# Selection of crystals that contain sulfur by effective electron mass

Which of 14 crystals that contain sulfur has an effective electron mass of 0.50 mₑ, to within 0.02 mₑ? To answer this, the effective electron mass is calculated for individual candidates in turn, using PBEsol+D3 in GPAW.

For each candidate, the band gap is already known from previous calculations and is listed below.

```
candidate,structure,band gap (eV)
Ga2SeS,P6_3mc,1.09
In2SeS,R3m,0.49
GaInS2,R3m,0.91
Li3Al2GaS6,C2,1.55
LiGaS2,R3m,1.14
Al2HgS4,spinel,1.46
In4Se3S,P3m1,0.47
ZnS,P6_3mc,2.23
LiS2ClO2,Imm2,1.88
CdS,P6_3mc,1.10
Al2CdS4,spinel,2.49
MgS,rock salt,2.76
Ba4SeS3,Pm-3m,1.87
TeSO6,R-3,1.51
```

Within crystals that contain sulfur, earlier results show a larger effective electron mass for most of those with a larger band gap. This serves as a guide in choosing among the candidates.

1. Starting with In4Se3S, the calculation yields an effective electron mass of 0.08 mₑ.
2. Since the result falls short of the target, the next candidate should have a larger band gap. This is LiGaS2 (1.14 eV), which gives 0.35 mₑ.
3. The linear estimate based on the last two results corresponds to a band gap of approximately 1.51 eV. The next candidate is therefore TeSO6, with 1.51 eV, which gives 0.50 mₑ.

This crystal meets the target of 0.50 mₑ within the tolerance and is the one sought.